The goal is a crystal with a band gap of 0.52 eV, within 0.05 eV, from among 11 films that contain indium. Each candidate is computed separately using PBE in GPAW.

Earlier calculations provide the following mean nearest-neighbour distance for the candidates.

| candidate | crystal structure | film | mean nearest-neighbour distance (Å) |
|---|---|---|---|
| InTe(001) | rock salt | 9.4 Å | 3.1115 |
| Al2InAs3(11-20) | P3m1 | 4.2 Å | 2.4596 |
| GaInSb2(11-20) | R3m | 6.8 Å | 2.7306 |
| InCd(010) | Cmmm | 11.8 Å | 3.2269 |
| InCuSeS(010) | Cc | 12.1 Å | 2.3760 |
| InAlSb2(11-20) | P3m1 | 6.8 Å | 2.7239 |
| In3AsP2(11-20) | P3m1 | 6.4 Å | 2.5750 |
| InBP2(11-20) | P3m1 | 7.3 Å | 2.1000 |
| InHg(11-20) | R-3m | 11.1 Å | 3.0869 |
| In3Cd(0001) | P6_3/mmc | 13.5 Å | 3.2990 |
| In2TeS(100) | Pmn2_1 | 4.3 Å | 2.5921 |

For films that contain indium, earlier results indicate that the band gap is mostly smaller where the mean nearest-neighbour distance is larger. This serves as a guide. The first candidate is In3Cd(0001). Its band gap comes out as 0.00 eV. The value lies below the target. Next comes InHg(11-20), which has a smaller mean nearest-neighbour distance, namely 3.0869 Å, and gives 0.00 eV. This is too low, so a crystal with a smaller mean nearest-neighbour distance is next: InAlSb2(11-20), with 2.7239 Å. It gives 0.54 eV. This is the crystal sought. The search ends after three runs.